## Effect of biaxial strain in the (0001) plane on the mean nearest-neighbour distance of TaS2 (R3m)

Calculations with rVV10 in the unnamed code were run to find the biaxial strain in the (0001) plane that brings the mean nearest-neighbour distance of TaS2 (R3m) to 2.509 Å, within 0.002 Å. Only the following settings are available for the runs: -2, -1, 0, +1 and +2 %.

A first run at 0 % results in 2.499 Å.

Because stretching a crystal usually moves its atoms apart, a value that is too low calls for a move toward +1 %. The run there gives 2.508 Å. The target of 2.509 Å is met within the tolerance, and no further runs are needed.